It is asked at which biaxial strain in the (0001) plane the strain normal to the plane of Co10NiCu (P3m1) reaches 0.4 %, within 0.1 %. The question is answered by calculations with PBE in GPAW. The settings open to calculation are restricted to -1.6, -0.8, +0.8 and +1.6 %.

The search is begun at -1.6 %, where 0.9 % is obtained. The value obtained so far is too high. Since a crystal that is stretched in a plane usually gets thinner across it, the next run is made at -0.8 %, which gives 0.4 %. With this result the target of 0.4 % is reached within the tolerance, and the search is ended.